Among 13 films with (010) faces that contain boron, we look for a surface energy of 2.640 J/m², to within 0.100 J/m², running PBEsol in the unnamed code for one candidate after another.

Known values of the mean nearest-neighbour distance, from earlier calculations, for each candidate:

<table>
<tr><th>candidate</th><th>crystal structure</th><th>film</th><th>mean nearest-neighbour distance (Å)</th></tr>
<tr><td>Lu2AlGaB8(010)</td><td>Amm2</td><td>4.6 Å</td><td>1.9409</td></tr>
<tr><td>TiNbB2(010)</td><td>Amm2</td><td>6.5 Å</td><td>2.0278</td></tr>
<tr><td>VMnB2(010)</td><td>Amm2</td><td>6.0 Å</td><td>1.9351</td></tr>
<tr><td>Ti2BC(010)</td><td>P2_1/m</td><td>9.1 Å</td><td>1.9792</td></tr>
<tr><td>FeNiB(010)</td><td>Ima2</td><td>5.0 Å</td><td>2.0050</td></tr>
<tr><td>Co3B(010)</td><td>Pnma</td><td>9.8 Å</td><td>1.9905</td></tr>
<tr><td>ThReB4(010)</td><td>Cmmm</td><td>14.3 Å</td><td>2.0160</td></tr>
<tr><td>Al2GaBSb2As2(010)</td><td>Cm</td><td>4.0 Å</td><td>2.2676</td></tr>
<tr><td>AlBP2(010)</td><td>Cm</td><td>5.0 Å</td><td>2.0323</td></tr>
<tr><td>FeNiB2(010)</td><td>Amm2</td><td>5.7 Å</td><td>1.9042</td></tr>
<tr><td>ThWB4(010)</td><td>Cmmm</td><td>14.4 Å</td><td>2.0366</td></tr>
<tr><td>CoNiB(010)</td><td>Ima2</td><td>9.8 Å</td><td>2.0141</td></tr>
<tr><td>FeNi3B4(010)</td><td>Amm2</td><td>5.7 Å</td><td>1.8890</td></tr>
</table>

For films with (010) faces that contain boron, a larger mean nearest-neighbour distance has mostly gone with a lower surface energy in earlier results. The choice is guided by that.

1. Starting with AlBP2(010) gives 1.082 J/m².
2. Since the result falls short of the target, FeNiB2(010) follows, with a smaller mean nearest-neighbour distance of 1.9042 Å, and yields 3.305 J/m².
3. Linear estimate: a mean nearest-neighbour distance near 1.9425 Å. The closest remaining candidate is Lu2AlGaB8(010) at 1.9409 Å, which yields 2.874 J/m².
4. From the last two results, a straight line points to a mean nearest-neighbour distance near 1.9608 Å. Running Ti2BC(010), at 1.9792 Å, gives 3.688 J/m².
5. The result for Ti2BC(010) moved away from the target, against the rule of thumb, so mean nearest-neighbour distance is not all that counts. The search goes on. Since the result exceeds the target, ThReB4(010) follows, with a larger mean nearest-neighbour distance of 2.0160 Å, and yields 2.574 J/m².

The search ends here, after five runs: this crystal meets the target, 2.640 J/m².